This section looks for the biaxial strain in the (001) plane at which the in-plane stress of Fe6SiGe (P4/mmm) comes to 1.81 GPa (to within 0.20 GPa). The calculations use PBE in VASP. The choice of settings is limited to -2, -1, +1 and +2 %, and no further values can be calculated.

At +1 %, the starting point, the result is 1.14 GPa.

So far the result is too low. Given that more stretching needs more tensile stress, the setting on the side indicated is +2 %, and it yields 1.72 GPa. This is within the tolerance of the target, and the search is complete.